For InAlN2 (P3m1), the strain along [0001] under uniaxial stress is varied until the band gap comes to 0.939 eV, within 0.010 eV. The calculations use LDA in VASP. The crystal structures had been relaxed beforehand with PBEsol. The choice of setting is restricted to -1.5, -0.75, 0, +0.75 and +1.5 %.

Starting at 0 % gives 1.008 eV. Since one run cannot show the direction, and the value is above the target, the next run is at +1.5 %. It yields 0.880 eV. A linear estimate from the last two runs puts the target near +0.81 %. The next run is at +0.75 %, the closest setting available, and gives 0.946 eV. This matches the target within tolerance. Three runs in total.

For reference, the runs described so far, in the order they were made:

```
strain (%)  band gap (eV)
0                   1.008
1.5                 0.880
0.75                0.946
```